## Al2Cu (I4/mcm): solving for the strain along [100] under uniaxial stress at a wanted volume per atom

Target: volume per atom of Al2Cu (I4/mcm) equal to 14.63 Å³ within 0.01 Å³, varying strain along [100] under uniaxial stress. Method EAM, code LAMMPS. There are no runs outside -2.25, -1.5, -0.75 and 0 %, so intermediate settings cannot be checked.

The initial calculation at 0 % gives 14.72 Å³. The value so far is too high. Since stretching a crystal usually gives it more volume, the next setting to try is -1.5 %, which gives 14.63 Å³. This meets the target within the tolerance. Total: two runs.